We seek, among 10 crystals of space group P-3m1, one with a Young's modulus of 170.45 GPa (tolerance 20.00 GPa). Candidates are calculated one by one with PET-OMat-S in UPET 0.3.1.

Earlier calculations give the mean nearest-neighbour distance of each candidate, listed below.

| candidate | mean nearest-neighbour distance (Å) |
|---|---|
| FeMo2 | 2.618 |
| ScMn2Sb2 | 2.742 |
| Ni2RuGe6 | 2.492 |
| Mg3Bi2 | 2.999 |
| LaSc2N3 | 2.359 |
| Ti2AlN3 | 2.069 |
| TaMoN2 | 2.206 |
| SnPb2Te2Se | 3.166 |
| Ba2LaAl3O9 | 2.110 |
| Ta3Al2W3C4 | 2.269 |

Earlier results suggest that, for crystals of space group P-3m1, a larger mean nearest-neighbour distance usually comes with a lower Young's modulus, so we choose accordingly.

1. The calculation for Ti2AlN3, taken first, gives 431.32 GPa.
2. Since the value exceeds the target, we choose a larger mean nearest-neighbour distance: FeMo2 (2.618 Å), which gives 172.72 GPa.

This crystal therefore meets the requirement, which ends the search.